## The strain normal to the plane of Cu5AgSb2 (Amm2) as a function of biaxial strain in the (001) plane

Calculations with PET-OMat-S in UPET were used to determine the biaxial strain in the (001) plane for which Cu5AgSb2 (Amm2) reaches a strain normal to the plane of 3.488 %, within 0.400 %. Calculations are available only at -2, -1, +1 and +2 %, so the answer is limited to these settings.

The search began at +2 %, where the value is −4.973 %. The value so far is too low, and since a crystal that is stretched in a plane usually gets thinner across it, the next run moved to −1 %, which gave 1.643 %.

The last two runs, joined by a straight line, suggest roughly −1.8 %, and the nearest setting we could use, −2 %, yields 3.307 %. The result falls within the tolerance, so no further runs are needed. In total the search took three runs.